The target is an elastic constant C33 of 290.6 GPa, with a tolerance of 20.0 GPa. There are 15 crystals of space group P31m to choose from. Each elastic constant C33 comes from a PET-OMat-S calculation in UPET. Earlier calculations give the mean nearest-neighbour distance for every candidate. They are listed here.

\begin{tabular}{lr}
\hline
candidate & mean nearest-neighbour distance (Å) \\
\hline
Al2Ga3InN6 & 1.947 \\
ScAl2In3N6 & 2.000 \\
Sc2AlIn3N6 & 2.038 \\
Al3GaB2Sb6 & 2.470 \\
ScIn5N6 & 2.154 \\
Si5SnC6 & 1.915 \\
Sc3Al2InN6 & 1.993 \\
Sc5AlN6 & 2.065 \\
Cd5HgSeS5 & 2.583 \\
Ta2WMo3C3N3 & 2.173 \\
Sc2Ga3InN6 & 2.010 \\
AlIn5N6 & 2.063 \\
MgCd5SeS5 & 2.540 \\
Mg5CdTe5Se & 2.735 \\
Hg3SeS2 & 2.616 \\
\hline
\end{tabular}

Among crystals of space group P31m, a larger mean nearest-neighbour distance usually goes with a lower elastic constant C33. The search uses this to pick the next candidate. First, Hg3SeS2 is calculated. It gives 78.3 GPa. The result is below the target. The next candidate should have a smaller mean nearest-neighbour distance. That is Ta2WMo3C3N3, at 2.173 Å, which gives 570.9 GPa. The last two results, joined by a straight line, suggest a mean nearest-neighbour distance of about 2.425 Å. Al3GaB2Sb6 is nearest among those left, at 2.470 Å. It gives 127.2 GPa. The search ends here without a match. Based on the results so far and the rule that guided the search, the wanted crystal should have a mean nearest-neighbour distance between 2.173 Å and 2.470 Å. None of the untried candidates falls in that range. The closest result was that of Al3GaB2Sb6, at 127.2 GPa.